# Setting the formation energy of SnF2 (P4_12_12) by means of the share of Sn replaced by Ge

I searched for the share of Sn replaced by Ge at which the calculated formation energy of SnF2 (P4_12_12) equals −2.08 eV/atom within 0.01 eV/atom. All runs used PBEsol in VASP. Only a fixed set of settings could be run, namely 0, 25, 50, 75 and 100 %.

The starting point was 75 %, where the value came out as −2.13 eV/atom. The result lay below the target, and with only one run the direction was unclear. A run at 25 % gave −2.21 eV/atom. The last step went the wrong way, so I moved to 100 %, on the other side, which gave −2.08 eV/atom. With this value inside the tolerance, I ended the search, having made three runs.